The aim is a strain normal to the plane of -0.61 % for C (P6_3/mmc), within 0.05 %, and the biaxial strain in the (0001) plane needed for it is determined by calculation (optB88-vdW, SIESTA 5.4.2). The runs are limited to -1, -0.5, +0.5 and +1 %, and no other settings can be calculated.

A first run was made at +1 %, giving 0.44 %. The first run used an extreme setting and gave too high a value. The search can therefore proceed in one direction only, and +0.5 % is selected next. The result is 0.19 %.

The linear estimate based on the last two runs is about -1.10 %. Since -1 % is the nearest available setting, it was chosen, giving -0.58 %. This agrees with the target of -0.61 % within the tolerance. The search is therefore completed, after three runs.